Goal: find the biaxial strain in the (010) plane at which Si3Ge3N8 (C2) has a minimum direct gap of 2.946 eV within 0.020 eV, using PBE calculations in VASP 6.6.1. Runs are possible only at -1.2, 0, +1.2 and +2.4 %.

A first calculation at +1.2 % returns 2.707 eV.

That is too low, and one run does not show which way to go, so a second run follows at -1.2 %. It gives 2.948 eV. This falls within the tolerance, so the search for 2.946 eV ends with two runs.